We look for a shear modulus of 25.8 GPa, within 0.7 GPa, among 16 crystals that contain selenium. The shear modulus is calculated with PET-OMat-S+D3(BJ) in UPET 0.3.1, one candidate at a time.

Here is the volume per atom of each candidate, as found in earlier calculations.

| candidate | volume per atom (Å³) |
|---|---|
| Bi2SeSCl2 (Pmc2_1) | 26.803 |
| Bi4TeSe5 (Cm) | 29.271 |
| ZnGa4CdSe8 (C2) | 24.656 |
| Zn4Te2SeS (P-42m) | 24.499 |
| Cd4Te2SeS (Pm) | 30.676 |
| Cd6Te2SeS3 (P31m) | 28.765 |
| Bi2SeS2 (Pm) | 26.518 |
| Sn2Se3S (P2_1/m) | 25.084 |
| W2TeSe3 (P2_1/m) | 21.301 |
| BiSbSeS2 (R3m) | 25.560 |
| Bi5SbTe8Se (Cm) | 32.830 |
| K2Na2H4Se3S (Cm) | 21.387 |
| Zr2Sn3Se5S5 (P3m1) | 23.853 |
| InBi2SbTe3Se3 (Cm) | 29.673 |
| Ga3InSe4 (Pm) | 25.630 |
| Hf3SeS5 (Cm) | 22.076 |

Earlier results for crystals that contain selenium link the two properties the opposite way: a larger volume per atom mostly comes with a lower shear modulus. This holds for crystals that contain selenium, and we use it to guide the choice. Our first calculation is for Cd4Te2SeS. It gives 12.0 GPa. We are below the target. So we look for a smaller volume per atom. Zr2Sn3Se5S5, at 23.853 Å³, gives 20.9 GPa. This is too low, so we go to a crystal with a smaller volume per atom. That is W2TeSe3, with 21.301 Å³. Its result is 33.2 GPa. From the last two results, a straight line points to a volume per atom of roughly 22.836 Å³. We take Hf3SeS5, with 22.076 Å³, as the closest. It gives 26.2 GPa. That is close enough to 25.8 GPa. This crystal is the one we wanted.